We next determine the pressure that gives MgZnCd2Te4 (Pm) a lattice parameter c of 7.56 Å, within 0.01 Å, through a series of PET-OMAD-S calculations in UPET. Runs are available at 0, 1.5, 3, 4.5 and 6 GPa and at no other settings.

Beginning at 4.5 GPa, we find 7.62 Å. The value so far is too high. Since pressure usually shortens the lattice parameters, the next run moved to 6 GPa, which gave 7.56 Å. At 6 GPa we obtain 7.56 Å, close enough to 7.56 Å, and the search ends after two runs.